The task is to find, among 9 crystals that contain aluminium, one with a minimum direct gap of 4.32 eV to within 0.10 eV. Candidates are calculated one by one with PBEsol in VASP.

For all candidates the mean atomic mass is available in advance:

| candidate | mean atomic mass (u) |
|---|---|
| SrAlSnH (P3m1) | 58.6 |
| AlGa2SbP2 (Cm) | 58.4 |
| AlBAs2 (Pmn2_1) | 46.9 |
| Al4GaSb5 (Cm) | 78.6 |
| ScAlO3 (C2/m) | 24.0 |
| KAlSnO4 (P31c) | 35.5 |
| CaLaTiAlO6 (F-43m) | 35.0 |
| MgAlGa3CdSe8 (R3m) | 71.8 |
| Al4GaN5 (R-3m) | 24.8 |

Earlier results for crystals that contain aluminium show that those with a higher mean atomic mass mostly have a smaller minimum direct gap. This guides the choice of candidate.

1. The search begins with AlGa2SbP2, which gives 0.80 eV.
2. The result falls short of the target. The next candidate is therefore ScAlO3, whose mean atomic mass is lower at 24.0 u, and it yields 4.38 eV.

This crystal meets the target within the tolerance and is the one sought, found after two runs.